# Search among crystals that contain bismuth for a given band gap

For 11 crystals that contain bismuth, the aim is to find one with a band gap of 3.89 eV (tolerance 0.10 eV). The band gap was obtained one candidate at a time, using B3LYP in VASP. All structures were relaxed with PBEsol before these calculations were carried out. Already known for each candidate is the mean atomic mass, as listed here:

```
candidate   structure  mean atomic mass (u)
LiV2BiO7           C2                    39
ScAlGaBiO6         R3                    45
NbPb2BiO6        Pmm2                    81
Bi2O3            Pccn                    93
Ca3BiN          Pm-3m                    69
ScAlBi2O6       P-6m2                    59
Sc2FeBiO6          Cm                    45
RbBiTe2          R-3m                   137
RbBiSe2          R-3m                   113
BiVO4        I4_1/amd                    54
BiSbTe2Se          C2                   133
```

Among crystals that contain bismuth, band gap mostly falls as mean atomic mass rises according to earlier results. This trend was used to pick the next candidate.

A first calculation for RbBiSe2 yields 2.12 eV.

To bring the result up, ScAlBi2O6 was tried, having a lower mean atomic mass of 59 u. It gives 2.80 eV.

The value is too low. A candidate with a lower mean atomic mass, LiV2BiO7 at 39 u, was calculated next and yields 3.91 eV.

The result lies within tolerance, so this is the crystal being searched for.